**A shear modulus to order: choosing from crystals that contain ruthenium**

The task: find among 10 crystals that contain ruthenium one whose shear modulus is 69.97 GPa, within 3.00 GPa. I worked through the candidates one at a time with MACE-MPA-0 in MACE.

Here is the mean nearest-neighbour distance of each candidate, as found in earlier calculations.

```
candidate	mean nearest-neighbour distance (Å)
AlRuBi2O6 (R-3)	2.0441
Ba2RuSnO6 (C2/m)	2.2054
VRuSi (half-Heusler)	2.4935
Ru3Mo (Cu3Au type)	2.7353
Co2RhRu (P4/mmm)	2.5944
Ru8SiGe7 (R3)	2.4631
NiRuSi2 (P2_1)	2.3582
Sr2ZrRuO6 (P4/mmm)	2.1818
Ta4Ru2N3 (C2/m)	2.1029
PdPtRu2Si4 (Pm)	2.4274
```

Earlier results for crystals that contain ruthenium show that those with a larger mean nearest-neighbour distance mostly have a higher shear modulus, and I used this to guide my choice.

First up is Ru8SiGe7, with a shear modulus of 89.55 GPa.

Since the value is too high, I chose NiRuSi2, with a mean nearest-neighbour distance of 2.3582 Å, which is smaller. The result is 85.28 GPa.

A linear estimate points to a mean nearest-neighbour distance of roughly 1.9821 Å. Among the remaining crystals, AlRuBi2O6 is closest at 2.0441 Å, and its result is 46.98 GPa.

By a straight line through the last two points, the target should lie at a mean nearest-neighbour distance near 2.2326 Å. I chose Ba2RuSnO6 (2.2054 Å) and got 56.08 GPa.

The window I ended up with runs from 2.2054 Å to 2.3582 Å. That is where the mean nearest-neighbour distance of the crystal I wanted ought to fall, given the rule I followed and the numbers from four runs. But none of the candidates I had yet to try has a mean nearest-neighbour distance inside it. The closest was Ba2RuSnO6, at 56.08 GPa.